Which of 11 crystals that contain tin has a maximum zone-centre phonon frequency without LO shift of 929.71 cm⁻¹, within 30.00 cm⁻¹? The maximum zone-centre phonon frequency without LO shift is calculated for one candidate at a time, with PBE in the unnamed plane-wave code. Earlier calculations provide the volume per atom. The table shows it for each candidate.

| candidate | volume per atom (Å³) |
|---|---|
| CdCuSn2O6 (R3) | 12.6 |
| BaSr2Sn3O9 (P-3m1) | 14.1 |
| InAuSn2 (P-3m1) | 27.5 |
| TaInSn2O6 (P4/mmm) | 14.0 |
| Ni2AgSn (Heusler) | 14.8 |
| Na2SnCl6 (Fm-3m) | 27.8 |
| Si2SnCO8 (Cmmm) | 9.3 |
| TiSnPb2O6 (P4mm) | 13.9 |
| Sn3Te2S (P-3m1) | 30.0 |
| Si2Ge2Sn (R3m) | 24.7 |
| SnSiO4 (P-3m1) | 22.3 |

Earlier results for crystals that contain tin show that a larger volume per atom mostly goes with a lower maximum zone-centre phonon frequency without LO shift. We use this to choose.

The first candidate is CdCuSn2O6. Its maximum zone-centre phonon frequency without LO shift comes out as 557.26 cm⁻¹. This is too low, so we need a smaller volume per atom. Si2SnCO8 has 9.3 Å³. Its result is 926.37 cm⁻¹. This is the crystal we were looking for.